We look for the pressure that brings the volume per atom of ZrHfO4 (P-4m2) to 10.839 Å³ (tolerance 0.040 Å³), calculating with CHGNet 0.3.0 in the chgnet package. The choice is limited to 0, 4, 8, 12 and 16 GPa. Settings in between can't be run.

At 0 GPa, the result is 11.513 Å³. We are too high at the moment. Since pressure lowers the volume per atom, 4 GPa is the sensible next step. It comes out at 11.217 Å³.

A linear estimate from the last two points puts the target near 9.1 GPa. We run the closest available setting, 8 GPa, and get 11.006 Å³. Drawing a straight line through the last two results gives roughly 11.2 GPa. The nearest setting we can use is 12 GPa, and it gives 10.819 Å³. That is within the tolerance, so the search stops here.